We search 13 crystals of the NiAs type for one whose lattice parameter a equals 2.8723 Å within 0.0600 Å. Each candidate requires a calculation with LDA, carried out in SIESTA. The candidates and their known mean atomic mass are as follows.

| candidate | mean atomic mass (u) |
|---|---|
| BN | 12 |
| ZnPt | 130 |
| AlNi | 43 |
| PtPb | 201 |
| ZrSi | 60 |
| NiS | 45 |
| GaSe | 74 |
| SiC | 20 |
| SnSe | 99 |
| ZrN | 53 |
| TiN | 31 |
| PbS | 120 |
| HfSi | 103 |

Earlier results for crystals of the NiAs type show that those with a higher mean atomic mass mostly have a larger lattice parameter a. This guides the choice of the next candidate. The calculation for ZnPt, the first candidate, yields 3.6446 Å. Too high. We move to a lower mean atomic mass and take ZrSi, whose mean atomic mass is 60 u. The result is 3.6536 Å. This departs from the rule of thumb: ZrSi lies further from the target. The mean atomic mass is thus not the only factor, and the search proceeds. Since the value lies above the target, BN follows, with its lower mean atomic mass of 12 u. It yields 2.4705 Å. The last two results indicate, by a linear estimate, a mean atomic mass of roughly 28 u. Among those left, TiN with 31 u is nearest, and its result is 2.8947 Å. With this value the target of 2.8723 Å is met within the tolerance, and this crystal is taken as the one sought.